Searching over the biaxial strain in the (001) plane for a wanted transverse speed of sound in GeO2 (rutile)

The target for GeO2 (rutile) is a transverse speed of sound of 4.592 km/s, within 0.005 km/s. The setting to find is the biaxial strain in the (001) plane, and PBEsol calculations in Quantum ESPRESSO 7.5 are used for it. Calculations can be done at -1.5, -0.75, 0, +0.75 and +1.5 % and at no other setting.

At 0 %, the result is 4.623 km/s.

The value is above the target. To see which way the setting acts, we try -0.75 % and get 4.646 km/s.

Going by a straight line through the last two results, the target should be near +1.01 %. At +0.75 %, the nearest setting, we get 4.594 km/s.

That matches 4.592 km/s within the tolerance, so no more runs are needed.